Tuning the volume per atom of Sr3Ti2SnO9 (P4/mmm) by strain along [001] under uniaxial stress

At which strain along [001] under uniaxial stress does the volume per atom of Sr3Ti2SnO9 (P4/mmm) come to 12.63 Å³, within 0.01 Å³? We answer this with MACE-MPA-0 calculations in MACE 0.3.16. Runs are available at -2.4, -1.6, -0.8 and 0 % and at no other setting.

A first calculation at 0 % gives 12.78 Å³. The value so far is too high. Since stretching a crystal usually gives it more volume, the search moves to −1.6 %, which gives 12.68 Å³.

A straight line through the two latest points meets the target near −2.40 %. At −2.4 %, the closest available setting, we obtain 12.63 Å³. This falls inside the tolerance, and no further run is needed.